Screening of crystals that contain cobalt for a prescribed mean nearest-neighbour distance

The question is which of 14 crystals that contain cobalt has a mean nearest-neighbour distance equal to 2.029 Å to within 0.020 Å. Candidates are calculated one after another with r2SCAN, using VASP.

The following table gives the mean atomic mass of every candidate, which is available in advance.

| candidate | mean atomic mass (u) |
|---|---|
| BeCo (CsCl type) | 34.0 |
| NaCoO2 (R-3m) | 28.5 |
| Ti2TaCo6 (C222) | 70.0 |
| Co3Ni (Cu3Au type) | 58.9 |
| CoPt6IrSi8 (Cm) | 102.9 |
| V2CoO4 (spinel) | 32.1 |
| Al9Co4Ni2 (R3) | 39.7 |
| ZrTiCo2Si4 (Pm) | 46.2 |
| CoSb2 (P2_1/c) | 100.8 |
| CoPtSi4 (R-3m) | 61.1 |
| MnCo (WC type) | 56.9 |
| NbCo4Mo (F-43m) | 70.8 |
| Ti4Al3CoCu8 (P4/mmm) | 52.5 |
| Co2Ru3Mo3 (R32) | 88.6 |

Earlier results for crystals that contain cobalt show that those with a higher mean atomic mass mostly have a larger mean nearest-neighbour distance. This guides the choice of candidates. The first candidate is Ti2TaCo6. Its mean nearest-neighbour distance is 2.443 Å. Above target. Selecting a lower mean atomic mass: NaCoO2, mean atomic mass 28.5 u, result 2.027 Å. The value lies within the tolerance around the target of 2.029 Å, so this crystal is the one sought.